We look for the biaxial strain in the (001) plane that brings the strain normal to the plane of Pt4Si3Ge (Pm) to 0.54 %, within 0.10 %, using PBE calculations in Quantum ESPRESSO. Only the settings -1, -0.5, +0.5 and +1 % are available for runs.

Starting at −1 %, the result is 1.01 %.

−0.5 % is chosen next, because the value is too high and a crystal that is stretched in a plane usually gets thinner across it. It gives 0.50 %. The result is close enough to 0.54 %, and the search is complete after two runs.